### Search among crystals of two elements for a target density

Among 12 crystals of two elements, a crystal with a density of 15.27 g/cm³, to within 0.40 g/cm³, was sought. Candidates were calculated one after another with optB88-vdW, using VASP 6.6.1. Values of the mean atomic mass, already known for every candidate, are given in the table below.

| candidate | structure | mean atomic mass (u) |
|---|---|---|
| BaO2 | I4/mmm | 56.4 |
| NbRh | P4/mmm | 97.9 |
| AlCl | rock salt | 31.2 |
| ZnAu | CsCl type | 131.2 |
| NbIr | P4/mmm | 142.6 |
| WC | WC type | 97.9 |
| TaF3 | ReO3 type | 59.5 |
| TiSi2 | Fddd | 34.7 |
| Au2Pb | cubic Laves | 200.4 |
| InAs | wurtzite | 94.9 |
| SnO | P4/nmm | 67.4 |
| Mg3Sb2 | P-3m1 | 63.3 |

Earlier work on crystals of two elements had shown a general tendency for a higher mean atomic mass to accompany a higher density, and the search followed this tendency.

1. The first candidate was SnO, whose density came out as 6.12 g/cm³.
2. As the value fell short of the target, the next candidate was NbIr, whose mean atomic mass was higher at 142.6 u. The result was 14.72 g/cm³.
3. The value lay below the target, so the search moved to a higher mean atomic mass. For Au2Pb, with 200.4 u, the calculation gave 14.96 g/cm³.

With this result the search was complete, as the crystal met the target.